**Screening crystals of space group P3m1 for a crystal with a given minimum optical phonon frequency**

Using r2SCAN+rVV10 in the unnamed plane-wave code, we compute the minimum optical phonon frequency of 9 crystals of space group P3m1 one by one until a candidate reaches 110.53 cm⁻¹ within 4.00 cm⁻¹.

The following table collects the bulk modulus of each candidate as obtained in earlier calculations.

| candidate | bulk modulus (GPa) |
|---|---|
| Ga3InTeSe3 | 29.2 |
| Mo4Te3Se4S | 46.2 |
| YScInN3 | 190.2 |
| Al4TeSe2S | 30.1 |
| Zn2TeSe | 58.3 |
| Zr2SeS3 | 36.6 |
| TiSnSeS3 | 37.2 |
| GaInSb2 | 49.3 |
| YAlInN3 | 199.2 |

The choice follows a trend from earlier results: among crystals of space group P3m1, a higher bulk modulus mostly comes with a higher minimum optical phonon frequency. For Mo4Te3Se4S, the first candidate, the calculation gives 16.27 cm⁻¹. To bring the value up, we move to YAlInN3, which has a higher bulk modulus (199.2 GPa). Its result is 110.47 cm⁻¹. With this result inside the tolerance, the search identifies this crystal and concludes after two runs.